What biaxial strain in the (001) plane gives Cd7Te4Se2S (Cm) the strain normal to the plane we are after

The aim here is to find the biaxial strain in the (001) plane at which Cd7Te4Se2S (Cm) has a strain normal to the plane of 1.15 %, give or take 0.20 %, using calculations with SevenNet-0 in SevenNet. Only certain settings are open to the calculations here, namely -1.6, -0.8, +0.8 and +1.6 %.

A first calculation at +1.6 % comes out at -2.28 %.

Because a crystal that is stretched in a plane usually gets thinner across it, a value that is too low points towards -0.8 %. Running that setting yields 1.10 %.

This falls within the tolerance of the target, and the search ends after two runs.